The strain along [100] under uniaxial stress at which the density of PdPtSn8 (C222) equals 8.33 g/cm³ within 0.01 g/cm³ is sought. Calculations are carried out with PBE in VASP. Calculations can be performed only at -1, 0, +1 and +2 %.

The search is started at 0 %, where 8.40 g/cm³ is found.

So far the result is too high. It is known that stretching a crystal usually lowers its density. The search is therefore moved to +2 %, and 8.33 g/cm³ is obtained.

With this result inside the tolerance, the search is complete after two runs.